Searching among crystals that contain zinc for a given effective electron mass

Our goal is a crystal with an effective electron mass of 0.167 mₑ, within 0.010 mₑ, among 9 crystals that contain zinc. With LDA in Quantum ESPRESSO, we calculate one candidate at a time until we find one. For every candidate the minimum direct gap is known from earlier calculations, and the table below summarises these values.

| candidate | structure | minimum direct gap (eV) |
|---|---|---|
| MgZn2Se3 | P3m1 | 1.5 |
| MgZn2O3 | P3m1 | 1.3 |
| MgZn4S5 | R3m | 2.2 |
| Zn2CdS3 | P3m1 | 1.4 |
| TiZnWO6 | Cm | 2.6 |
| MgZn2S3 | P3m1 | 2.3 |
| ScZnAlO4 | R3m | 3.3 |
| Zn4SeS3 | P3m1 | 1.6 |
| MgZnSeS | P3m1 | 1.9 |

Since earlier results for crystals that contain zinc show that those with a larger minimum direct gap mostly have a larger effective electron mass, we let the minimum direct gap guide our choice.

As a first candidate we take MgZn4S5, which gives 0.178 mₑ.

Since we are above the target, the next candidate should have a smaller minimum direct gap. We choose MgZnSeS, whose minimum direct gap is 1.9 eV, and get 0.170 mₑ.

That makes this crystal the one sought, and no further candidates need to be checked.